# Finding a target elastic constant C33 among crystals that contain silver

I tried to identify which of 10 crystals that contain silver has an elastic constant C33 matching 191.52 GPa within 7.00 GPa. For this I ran PET-OMat-S calculations in UPET 0.3.1, one candidate at a time.

From earlier calculations, I already knew the formation energy of each candidate. These values are listed here:

```
candidate            formation energy (eV/atom)
LuCo3Ag2 (P6/mmm)                         0.089
Li4InAgPb2 (R-3m)                        -0.269
Li2AgN (P4/mmm)                          -0.161
GaAgSe2 (I-42d)                          -0.453
CoAg (NiAs type)                          0.437
Cu2AgRh (P3m1)                            0.126
NaYInAg (P4mm)                           -0.223
CaHfAg2Sn4 (P4/mmm)                      -0.261
Co2Cu2Ag (R3m)                            0.254
ZnAg2GeTe4 (I-4)                         -0.197
```

Earlier results for crystals that contain silver show that those with a higher formation energy mostly have a higher elastic constant C33. I used this to guide my choice.

My first calculation was for Cu2AgRh, with a result of 230.42 GPa. The value was too high. I therefore picked LuCo3Ag2, with a lower formation energy of 0.089 eV/atom, and got 229.63 GPa. This was too high, so I chose a crystal with a lower formation energy next: Li2AgN, whose formation energy is -0.161 eV/atom. It gave 193.85 GPa. This crystal matches the target of 191.52 GPa within the tolerance, which ended my search.